### Crystals of two elements: a search by mean nearest-neighbour distance

I look among 11 crystals of two elements for one with a mean nearest-neighbour distance of 2.593 Å, within 0.040 Å. Each candidate is calculated separately with WC in SIESTA.

The mean atomic mass of each candidate is already known and listed below.

| candidate | mean atomic mass (u) |
|---|---|
| GeO2 (P4_12_12) | 34.9 |
| SiC (zinc blende) | 20.0 |
| GeC (zinc blende) | 42.3 |
| Mg2Pb (antifluorite) | 85.3 |
| BCl3 (P6_3/m) | 29.3 |
| InSb (zinc blende) | 118.3 |
| Ag3Pd (Cu3Au type) | 107.5 |
| Ge9Sn (R3m) | 77.2 |
| SiGe (I-4m2) | 50.4 |
| AlB2 (P6/mmm) | 16.2 |
| Na2O (antifluorite) | 20.7 |

For crystals of two elements, a higher mean atomic mass has mostly gone with a larger mean nearest-neighbour distance in earlier results, and this guides my choice.

1. I start with Mg2Pb. The calculation gives 2.974 Å.
2. The result is above the target. I therefore choose SiGe, with a lower mean atomic mass of 50.4 u, and get 2.586 Å.

So this crystal is the one I wanted, and I stop here.